Screening of crystals that contain niobium by minimum direct gap

This entry records a search among 13 crystals that contain niobium for one with a minimum direct gap of 4.2 eV, to within 0.1 eV. Candidates are calculated one after another using LDA in FLEUR. The structures used here are those obtained from a relaxation with PBEsol. For all candidates, the mean atomic mass is available in advance. The values are as follows.

| candidate | mean atomic mass (u) |
|---|---|
| NaNbO3 (R-3) | 32.78 |
| Na2NbBiO6 (R3) | 44.39 |
| ScNbPb2O6 (P4/mmm) | 64.83 |
| Li2TaNbO6 (R-3) | 38.37 |
| K2TaNbO6 (P4/mmm) | 44.80 |
| AgNbO3 (P4/mbm) | 49.75 |
| KNbO3 (R3m) | 36.00 |
| LaNbPb2O6 (Fm-3m) | 74.22 |
| LuNbSi2O8 (I-4m2) | 37.67 |
| NbFeSb (half-Heusler) | 90.17 |
| RbNbO3 (Amm2) | 45.27 |
| NaNb2AgO6 (R3) | 41.27 |
| KNbS2 (P6_3/mmc) | 49.03 |

Among crystals that contain niobium, a higher mean atomic mass has in earlier results mostly gone with a smaller minimum direct gap, and the selection is made accordingly.

First, NaNb2AgO6 was calculated, giving 2.0 eV. The result falls short of the target. The next candidate is therefore NaNbO3, whose mean atomic mass is lower at 32.78 u. Its result was 4.1 eV. The result matches the target of 4.2 eV, so this is the crystal that was looked for. The search took two runs.